Here I try to find, out of 13 hafnium-doped crystals, one whose substitution energy is 0.94 eV within 0.10 eV. Each candidate is calculated separately with MACE-MPA-0 in MACE. I list below the distance to the site's neighbours of each candidate, as known from earlier calculations.

| candidate | crystal structure | defect | mean distance to neighbours (Å) |
|---|---|---|---|
| ZrWC2 | R-3m | Hf-doped, cell of 28 atoms | 2.2890 |
| ZrTi3Si8 | Cm | Hf-doped, cell of 24 atoms | 2.7416 |
| YB6 | Pm-3m | Hf-doped, cell of 56 atoms | 3.0781 |
| TaWMo2 | Heusler | Hf-doped, cell of 32 atoms | 2.8311 |
| LaSb | rock salt | Hf-doped, cell of 32 atoms | 3.0562 |
| TiAl6W | P4/mmm | Hf-doped, cell of 32 atoms | 2.8145 |
| TaNbCo4 | F-43m | Hf-doped, cell of 24 atoms | 2.8594 |
| ZnTe | zinc blende | Hf-doped, cell of 32 atoms | 2.7567 |
| WSi2 | I4/mmm | Hf-doped, cell of 27 atoms | 2.6719 |
| CdSnS3 | R32 | Hf-doped, cell of 30 atoms | 2.5688 |
| Mg2TiGeO6 | R3 | Hf-doped, cell of 40 atoms | 2.0837 |
| Sc2GaN3 | C2/m | Hf-doped, cell of 24 atoms | 2.2044 |
| Pa | fcc | Hf-doped, cell of 27 atoms | 3.2573 |

Earlier results for hafnium-doped crystals show that those with a larger distance to the site's neighbours mostly have a higher substitution energy. I used this to choose among the candidates. The first candidate is Hf-doped LaSb, with a substitution energy of 2.08 eV. Too high, so next comes Hf-doped ZnTe with a smaller distance to the site's neighbours of 2.7567 Å, giving 1.01 eV. With this result, the search is complete. This is the crystal I was after.